## Finding the pressure that gives Sr2TiSnO6 (P4/mmm) the wanted volume per atom

We need the pressure that brings the volume per atom of Sr2TiSnO6 (P4/mmm) to 12.61 Å³, within 0.03 Å³. Runs are made with MACE-MPA-0 in MACE 0.3.16. The calculations cover 0, 2.5, 5 and 7.5 GPa. No other settings are available.

Run 1 at 0 GPa gives 13.01 Å³. The last result was too high. The next step follows because pressure lowers the volume per atom. It is 5 GPa, which gives 12.63 Å³. This is within the tolerance. The search ends after two runs.